Adjusting the share of Hf replaced by Zr to reach a set density in Hf4CN3 (Cmmm)

To establish the share of Hf replaced by Zr that gives Hf4CN3 (Cmmm) a density of 12.83 g/cm³ (tolerance 0.30 g/cm³), a series of PET-OMAD-S calculations was performed with UPET. Runs are available at 0, 25, 50, 75 and 100 % and at no other settings.

The first calculation, at 100 %, gave 7.23 g/cm³. An extreme setting was used for the first run, and its value fell short of the target. The remaining candidates therefore all lay to one side of it. Moving to 75 % gave 8.82 g/cm³. As the shift was in the right sense but too small, the search continued to 50 %, where the value was 10.45 g/cm³.

A linear estimate based on the last two runs places the target near 13 %. We therefore calculated at 25 %, the closest available setting, and obtained 12.09 g/cm³. The last step moved in the right direction but not far enough, so the next calculation was made further on, at 0 %. It gave 13.77 g/cm³. Although the target of 12.83 g/cm³ is bracketed by the results for 0 % and 25 %, two neighbouring settings, neither lies within the tolerance, so the search stops without a match. The closest result is 12.09 g/cm³, obtained with 25 %. Interpolating linearly, the target would be reached at roughly 14 %.

All of the runs discussed so far are collected in the following table, in the sequence in which they were performed.

```
share replaced (%),density (g/cm³)
100,7.23
75,8.82
50,10.45
25,12.09
0,13.77
```